# Locating a crystal of specified Debye temperature among crystals that contain molybdenum

Among 14 crystals that contain molybdenum, one is sought whose Debye temperature lies within 10.0 K of 531.1 K. The Debye temperature is obtained candidate by candidate from PET-OMat-S calculations in UPET 0.3.1. The table below lists the mean nearest-neighbour distance for each candidate, taken from earlier calculations.

```
candidate	mean nearest-neighbour distance (Å)
PtIrWMo (Pmmm)	2.75
Ni3Ag3Mo2 (Pm)	2.54
TaNbNiMo3 (Cmm2)	2.64
NbMoSiC (P3m1)	2.31
TaW2Mo (F-43m)	2.78
TaWMoP3 (P3m1)	2.48
TiAl5AgMo (P4/mmm)	2.76
MnMoN (P2/c)	2.00
Nb3AlNiMo3 (Pmm2)	2.58
MoC (NiAs type)	2.21
V2WMo (Heusler)	2.67
Ta2MoC3 (C2/m)	2.21
Nb3MoN4 (P-6m2)	2.22
TaW2Mo (Cmm2)	2.74
```

Among crystals that contain molybdenum, a larger mean nearest-neighbour distance has mostly gone with a lower Debye temperature in earlier results, and the choice is guided by this.

The first calculation, for Nb3MoN4, yields 670.8 K.

The result exceeds the target. The next candidate is therefore TaWMoP3, whose mean nearest-neighbour distance is larger at 2.48 Å, and it yields 489.7 K.

The value lies below the target, so NbMoSiC, whose mean nearest-neighbour distance of 2.31 Å is smaller, is calculated next, giving 512.6 K.

Outcome: no match found. The results gathered, taken together with the rule that steered the search, place the mean nearest-neighbour distance of the wanted crystal between 2.22 Å and 2.31 Å. No remaining candidate has a mean nearest-neighbour distance in that interval. Closest result: NbMoSiC, with 512.6 K.